The aim is to find which of 11 crystals that contain nitrogen has a minimum direct gap of 1.92 eV to within 0.20 eV. Candidates are taken one at a time and calculated with PBE0 in VASP 6.6.1. The crystal structures had been relaxed with PBEsol before these calculations.

Each candidate's mean atomic mass is already available and is shown in the table.

```
candidate	structure	mean atomic mass (u)
Sc2AlGa3N6	P3m1	34
Sc2AlGaN4	I-4	30
MgGaInSnN4	Pm	48
Si3N4	Fd-3m	20
Ga2InB2N5	I-4m2	35
Si5GeN8	Pm	23
Hf3N2O3	Cmcm	76
Si3Pb3N8	P-6	58
Sc3GaInN5	I4mm	39
NaCNO	R3m	16
Y2AlInN4	P3m1	47
```

In crystals that contain nitrogen, as earlier results show, the minimum direct gap mostly decreases as the mean atomic mass becomes higher. This served as our guide in the search.

For Sc3GaInN5, the first candidate, the calculated minimum direct gap is 2.30 eV.

Too high, so we move to a higher mean atomic mass. The candidate Y2AlInN4 has 47 u and gives 2.81 eV.

With Y2AlInN4 the value went the wrong way, contrary to the rule of thumb. This shows that the mean atomic mass alone does not decide the result, and the search goes on. Since the value is too high, the next choice is Si3Pb3N8, with a higher mean atomic mass of 58 u. Its result is 1.95 eV.

This is the crystal we were looking for, so the search ends here.